**Tuning the volume per atom of Li2TaNbO6 (R-3) by biaxial strain in the (0001) plane**

Which biaxial strain in the (0001) plane gives Li2TaNbO6 (R-3) a volume per atom of 10.86 Å³, within 0.02 Å³? This is determined with PBEsol in VASP 6.6.1. The available settings are limited to -1, 0, +1 and +2 %.

The search starts at 0 %, with a result of 10.58 Å³. The current value is too low. It is known that stretching a crystal usually gives it more volume. The next setting is therefore +2 %, giving 10.85 Å³. This meets the target within the tolerance. The search ends after two runs.